## Searching crystals of space group I4_1/amd for a chosen maximum zone-centre phonon frequency without LO shift

The task is to find which of 10 crystals of space group I4_1/amd comes to a maximum zone-centre phonon frequency without LO shift of 728.69 cm⁻¹, allowing 30.00 cm⁻¹. The candidates are calculated with PET-MAD-S 1.6 in UPET 0.3.1, one at a time.

The table below lists the known mean atomic mass for each of the candidates.

| candidate | mean atomic mass (u) |
|---|---|
| LaGa2 | 92.79 |
| ScAuSe2 | 99.97 |
| V2N | 38.63 |
| WPbO4 | 75.84 |
| BaLi4P2 | 32.43 |
| NaAuS2 | 71.02 |
| Sn | 118.71 |
| ScInN2 | 46.95 |
| NbCu | 78.23 |
| YPO4 | 30.65 |

Earlier results for crystals of space group I4_1/amd show that those with a higher mean atomic mass mostly have a lower value of the maximum zone-centre phonon frequency without LO shift. This was used to guide the choice of candidates. The first candidate is ScInN2, and its maximum zone-centre phonon frequency without LO shift comes out as 506.80 cm⁻¹. The result lies below the target, so YPO4 is tried next, as its mean atomic mass is lower (30.65 u). It gives 1016.29 cm⁻¹. A straight line through the two latest results points to a mean atomic mass near 39.85 u. The remaining candidate closest to this is V2N (38.63 u). The calculation yields 726.82 cm⁻¹. The result is within the tolerance, which means this crystal is the answer, found after three runs.